### Matching a target minimum direct gap within crystals of space group C2

The aim is to find, among 9 crystals of space group C2, a crystal whose minimum direct gap is within 0.100 eV of 1.312 eV. Each candidate is calculated in turn with B3LYP in VASP 6.6.1. Before the calculations, each structure was relaxed with PBEsol.

The known mean atomic mass of the candidates is as follows:

| candidate | mean atomic mass (u) |
|---|---|
| HfSi2O6 | 36.7 |
| Ti4GeSnO12 | 31.9 |
| In2Ag2Te3Se | 113.4 |
| HfTi2O6 | 41.1 |
| LiV2BiO7 | 39.1 |
| Zr2HfO6 | 50.8 |
| LuScSi2O7 | 35.3 |
| HfTiO4 | 48.4 |
| Si3GeO8 | 23.7 |

Previous results for crystals of space group C2 link a higher mean atomic mass mostly to a smaller minimum direct gap, and the choice is based on this.

1. For the first candidate, Si3GeO8, the minimum direct gap is 6.940 eV.
2. Being too high, the result calls for a higher mean atomic mass. In2Ag2Te3Se, with 113.4 u, gives 1.277 eV.

In2Ag2Te3Se gives 1.277 eV, which meets the target of 1.312 eV after two runs.